At what strain along [001] under uniaxial stress does the band gap of Ga5InN6 (Cm) reach 1.51 eV, to within 0.01 eV? This is answered with a series of r2SCAN calculations in VASP. Only the settings 0, +1, +2 and +3 % are available for runs in this workflow.

At 0 %, the initial run yields 1.59 eV. The first run used a setting at the end of the available range, and its result was too high. Only settings on one side therefore remain, and the next to try is +1 %, which gives 1.52 eV. With this value inside the tolerance, the workflow finishes.